# Which of the point defects in crystals that contain selenium meets a target change in volume per atom?

Among 15 point defects in crystals that contain selenium, we seek one with a change in volume per atom of 1.574 % to within 0.100 %, calculating the change in volume per atom with PBE+D3(BJ) in VASP for one candidate at a time.

Earlier calculations provide the distance to the site's neighbours for every candidate, as summarised in the following table.

| candidate | crystal structure | defect | mean distance to neighbours (Å) |
|---|---|---|---|
| Hf3TiSe8 | P2/m | Br-doped, cell of 24 atoms | 2.767 |
| TiPt2Se4S2 | P3m1 | 25% As | 2.476 |
| BiSb3Te3Se3 | R3m | Zn-doped, cell of 30 atoms | 2.862 |
| ZrWSe2S2 | P3m1 | 12.5% Cl | 2.617 |
| W4SeS7 | Cm | P-doped, cell of 24 atoms | 2.421 |
| Bi3Sb3Te5Se4 | Cm | I-doped, cell of 30 atoms | 3.309 |
| GaIn3Se3S | P3m1 | 16.7% Sb, −1.5% biaxial strain in the (0001) plane | 2.754 |
| HfSe2 | CdI2 type | Nb-doped, cell of 27 atoms | 2.621 |
| ZrSnSe2S2 | P3m1 | Nb-doped, cell of 24 atoms | 2.555 |
| W4Se7S | P3m1 | Ga-doped, cell of 36 atoms | 2.611 |
| TiMoSe3S | P3m1 | P-doped, cell of 24 atoms | 2.416 |
| Pt3Te2Se3S | P3m1 | Bi-doped, cell of 36 atoms | 2.736 |
| Sn2SeS3 | P2/m | Bi-doped, cell of 24 atoms | 3.051 |
| TaMoSe4 | P-6m2 | W-doped, cell of 24 atoms | 2.547 |
| PtSnSe2S2 | Pm | Bi-doped, cell of 24 atoms | 2.890 |

Previous results for point defects in crystals that contain selenium reveal a positive correlation: those with a larger distance to the site's neighbours mostly exhibit a larger change in volume per atom. This informs the order of evaluation.

Nb-doped HfSe2 is calculated first and gives -2.151 %. The result is below the target, so I-doped Bi3Sb3Te5Se4, with a larger distance to the site's neighbours of 3.309 Å, is calculated next and gives 2.156 %. As this exceeds the target, a crystal with a smaller distance to the site's neighbours is chosen next: Bi-doped Sn2SeS3, with 3.051 Å, which gives 1.644 %. This crystal therefore meets the criterion of 1.574 %, and the search concludes after three runs.